# Finding the strain along [001] under uniaxial stress at which NaFeO2 (C2/m) reaches a given volume per atom

At what strain along [001] under uniaxial stress does the volume per atom of NaFeO2 (C2/m) reach 10.462 Å³, to within 0.010 Å³? We answer this with calculations using PBEsol in VASP. Runs are available only at -2, -1, 0, +1 and +2 %, and no intermediate settings may be used.

Our first run is made at 0 %, and it gives 10.395 Å³.

At this stage the value is too low. It is known that stretching a crystal usually gives it more volume, and so the setting +1 % should bring the value closer to the target. The run gives 10.459 Å³.

This is within the tolerance of the target, so the search ends here.